## Finding the share of Sr replaced by Mg that gives Sr (hcp) a target volume per atom

I wanted to find the share of Sr replaced by Mg at which Sr (hcp) has a volume per atom of 37.25 Å³, give or take 2.00 Å³, and used PBE in GPAW 26.7.0 to get there. Runs are only possible at 0, 12.5, 50, 75 and 100 %, so I'll stick to those.

First I tried 0 %. That gives 55.45 Å³. With the first run placed at one end of the range of settings and its result too high, all remaining candidates lie on a single side. Among them, 12.5 % comes next, and it gives 50.38 Å³.

A straight line through the last two runs reaches the target at about 45 %. The nearest setting I can use is 50 %, which gives 36.71 Å³. That meets the target within the tolerance, after three runs.